The aim is to find the strain along [0001] under uniaxial stress at which the transverse strain of Al5C3N (P6_3/mmc) reaches -0.30 %, within 0.03 %. Calculations with PET-MAD-S 1.6 in UPET 0.3.1 answer this. Runs could be carried out at -2, -1, +1 and +2 % and at no other setting.

The initial setting is -1 %. It gives 0.16 %. The last result was too high. The correction follows from the fact that a crystal that is stretched in one direction usually shrinks across it. The next run was made at +1 %. This gave -0.15 %.

The last two runs suggest, by a linear estimate, a setting of about +2.0 %. The closest available one is +2 %. It gives -0.30 %. The result meets the target of -0.30 % within the tolerance. No further run is needed, and the search ends after three runs.

All runs are collected in the following table. They appear in the order in which they were carried out.

```
strain (%),transverse strain (%)
-1,0.16
1,-0.15
2,-0.30
```